Which pressure gives Co (fcc) the wanted density

This exercise finds the pressure giving Co (fcc) a density of 10.1 g/cm³, within 0.1 g/cm³. All runs are PBEsol calculations in VASP. The choice of settings is limited to 0, 5, 10 and 20 GPa.

We start at 0 GPa and obtain 9.4 g/cm³.

The value so far is too low. Since pressure raises the density, the next run uses 10 GPa. It gives 9.8 g/cm³.

From the last two runs, a linear estimate gives roughly 17.5 GPa. The nearest setting is 20 GPa, with a result of 10.1 g/cm³.

This falls within the tolerance. The search is complete after three runs.